The transverse speed of sound of 13 crystals of three elements is calculated one by one with MACE-MPA-0 (MACE) until one reaches 1.87 km/s within 0.09 km/s.

Known values of mean nearest-neighbour distance from previous calculations, per candidate:

\begin{tabular}{lr}
\hline
candidate & mean nearest-neighbour distance (Å) \\
\hline
Ti7CoCu8 (Pmm2) & 2.55 \\
ZrHfO4 (R-3m) & 2.20 \\
MgCr4Te8 (R-3m) & 2.74 \\
CdSnAs2 (R-3m) & 2.85 \\
FeNiSi4 (R-3m) & 2.33 \\
BaMgGa (P4/nmm) & 3.13 \\
CoNiSn2 (P-3m1) & 2.59 \\
Zr3Si3N8 (Imm2) & 1.81 \\
Ta2Co7Mo4 (R3m) & 2.49 \\
GaIn3P4 (Amm2) & 2.49 \\
Nb2Mo4N3 (C2/m) & 2.10 \\
CrMoC2 (P-3m1) & 2.11 \\
Ca3ZnO4 (Pm-3m) & 2.36 \\
\hline
\end{tabular}

Previous results for crystals of three elements: larger mean nearest-neighbour distance, mostly lower transverse speed of sound. Used to order the candidates.

ZrHfO4 first. Result 3.35 km/s. Above target, so larger mean nearest-neighbour distance next: CdSnAs2, mean nearest-neighbour distance 2.85 Å, gives 1.89 km/s. This is the crystal sought. Search closed.